At which shear strain between [001] and [100] does the minimum direct gap of SiO2 (P4_32_12) reach 7.47 eV, within 0.01 eV? Calculations with HSE06 in VASP 6.6.1 answer this. These calculations start from structures already relaxed with LDA. Runs are possible only at 0, +2.25, +4.5 and +6.75 %.

The first run, at +4.5 %, gives 7.50 eV. This is too high. One run does not show which way to go. A second run at 0 % gives 7.57 eV. By a linear estimate, the target lies at about +6.4 %. The next run is at +6.75 %, the nearest available setting. It yields 7.46 eV. This is close enough to the target of 7.47 eV. The search is complete.